For Si2SnO6 (C2), we want a uniaxial stress of 1.36 GPa (within 0.10 GPa) and ask which strain along [001] under uniaxial stress gives it. Calculations with MACE-MPA-0 in MACE 0.3.16 were used to find out. Only the settings -2, -1, +1 and +2 % were possible for the runs.

The first run, at −2 %, gives −1.33 GPa. Our current value is too low. From physics we expect that more stretching needs more tensile stress. Following that, we chose −1 %, and it gave −0.67 GPa.

From a straight line through the last two runs we expect the target at about +2.1 %. The nearest setting is +2 %, giving 1.32 GPa. So the answer is +2 %, where the value is 1.32 GPa. Getting there took three runs.

For reference, the following table collects every run described above in the order they were done.

| strain (%) | uniaxial stress (GPa) |
|---|---|
| −2 | −1.33 |
| −1 | −0.67 |
| 2 | 1.32 |